A crystal with a chosen density among crystals of space group R-3m

Among 9 crystals of space group R-3m, one with a density of 7.5 g/cm³ is sought. The tolerance is 0.2 g/cm³. Candidates are calculated one after the other with PBE in VASP.

For all candidates, the mean atomic mass is known in advance. The values follow.

| candidate | mean atomic mass (u) |
|---|---|
| KTiS2 | 37.77 |
| K6CrRhF12 | 30.87 |
| Co3AgW2 | 108.72 |
| YSc3Al4N8 | 27.73 |
| In2Ag | 112.50 |
| Y4MgScOs2 | 100.67 |
| NbVC2 | 41.97 |
| V2N | 38.63 |
| Sn7Se5S2 | 92.14 |

Earlier results for crystals of space group R-3m show a trend. Those with a higher mean atomic mass mostly have a higher density. This guides the choice. The rule applies only to crystals of space group R-3m.

A first calculation for Sn7Se5S2 gives 5.7 g/cm³.

This lies below the target. The search moves to a higher mean atomic mass. The candidate is Co3AgW2 (108.72 u), and it gives 13.5 g/cm³.

A linear estimate from the last two results points to a mean atomic mass near 95.97 u. The closest candidate left is Y4MgScOs2, with 100.67 u. Its result is 7.5 g/cm³.

This is the crystal sought. The search is complete.